Find the biaxial strain in the (10-10) plane that brings the mean nearest-neighbour distance of Cd2SeS (P3m1) to 2.6098 Å within 0.0009 Å. Calculations use PBE in VASP. We may carry out runs at 0, +0.8, +1.6 and +2.4 % and at no intermediate or additional settings.

Run 1 at 0 %: 2.6043 Å. So far the result is too low, and stretching a crystal usually moves its atoms apart. This points to +0.8 %, where we obtain 2.6101 Å. The result agrees with the target of 2.6098 Å within the tolerance, so no further runs are needed. By interpolation, the setting for exactly 2.6098 Å is about +0.759 %.